Among 10 point defects in crystals that contain calcium, one with a maximum gap near the Fermi level of 2.931 eV is sought. The tolerance is 0.080 eV. Candidates are calculated one after another with PBE in CP2K.

Earlier calculations give the distance to the site's neighbours for every candidate. They are listed below.

<table>
<tr><th>candidate</th><th>crystal structure</th><th>defect</th><th>mean distance to neighbours (Å)</th></tr>
<tr><td>Sr2CaO3</td><td>P-3m1</td><td>8.33% N, −2.4% biaxial strain in the (0001) plane</td><td>2.5407</td></tr>
<tr><td>Ca4P2O</td><td>Fmmm</td><td>F-doped, +1.5% biaxial strain in the (110) plane, cell of 35 atoms</td><td>2.3099</td></tr>
<tr><td>CaF2</td><td>I4/mmm</td><td>Lu-doped, +1% biaxial strain in the (001) plane, cell of 24 atoms</td><td>2.2894</td></tr>
<tr><td>Ca4Te3Se</td><td>Pm-3m</td><td>Pb-doped, cell of 32 atoms</td><td>3.2086</td></tr>
<tr><td>CsCaYTe3</td><td>Cmcm</td><td>Bi-doped, cell of 36 atoms</td><td>3.2453</td></tr>
<tr><td>Ca3SbAs</td><td>Pmm2</td><td>5.56% La, −1% biaxial strain in the (001) plane</td><td>3.3394</td></tr>
<tr><td>SrCaH4</td><td>Pmn2_1</td><td>6.25% O</td><td>2.3996</td></tr>
<tr><td>SrCaTi2O6</td><td>I-42m</td><td>16.7% Cl</td><td>2.5726</td></tr>
<tr><td>CaSnO3</td><td>cubic perovskite</td><td>Sr-doped, cell of 40 atoms</td><td>2.9151</td></tr>
<tr><td>Ca2AsCl</td><td>P3m1</td><td>Sc-doped, +1.5% biaxial strain in the (0001) plane, cell of 36 atoms</td><td>2.8664</td></tr>
</table>

For point defects in crystals that contain calcium, earlier results link distance to the site's neighbours and maximum gap near the Fermi level. A higher value of one mostly comes with a lower value of the other. The choice of candidates follows this. Pb-doped Ca4Te3Se is calculated first. It gives 1.795 eV. The result is too low. So the search turns to a smaller distance to the site's neighbours. The choice is Sc-doped Ca2AsCl, at 2.8664 Å. Its result is 1.688 eV. The result for Sc-doped Ca2AsCl departs from the expected trend. The distance to the site's neighbours does not account for everything. Further candidates follow. Since the value is too low, a smaller distance to the site's neighbours is needed. SrCaTi2O6 with 16.7% Cl, with 2.5726 Å, gives 2.208 eV. The target is higher than this. A smaller distance to the site's neighbours is needed. SrCaH4 with 6.25% O, with 2.3996 Å, yields 2.950 eV. This value is close enough to the target. No further crystal is checked.